Question: which of 11 crystals that contain hydrogen has a transverse speed of sound of 2.759 km/s, within 0.200 km/s? The transverse speed of sound is calculated with PBEsol in Quantum ESPRESSO, one candidate at a time.

For each candidate, the volume per atom from earlier calculations is as follows.

\begin{tabular}{lrr}
\hline
candidate & structure & volume per atom (Å³) \\
\hline
Na3LiH4 & Pm-3m & 12.524 \\
BeH2 & rutile & 5.552 \\
BaScGeH & P-6m2 & 21.948 \\
Ca2OsH6 & Fm-3m & 10.148 \\
AlHO2 & Pmn2\_1 & 7.006 \\
KHBr2 & I4/mcm & 26.880 \\
VH2 & fluorite & 6.017 \\
K3NaH4 & Pm-3m & 19.952 \\
KHCl2 & I4/mcm & 22.913 \\
Rb2PtH6 & Fm-3m & 16.590 \\
NiH & rock salt & 6.173 \\
\hline
\end{tabular}

For crystals that contain hydrogen, earlier results indicate that the transverse speed of sound is mostly lower when the volume per atom is larger. This is used to select candidates. First, Rb2PtH6 is calculated, giving 1.348 km/s. The value is below the target. The next candidate, Ca2OsH6, has a smaller volume per atom (10.148 Å³) and gives 2.958 km/s. This meets the target within the tolerance, and the search among the crystals ends here.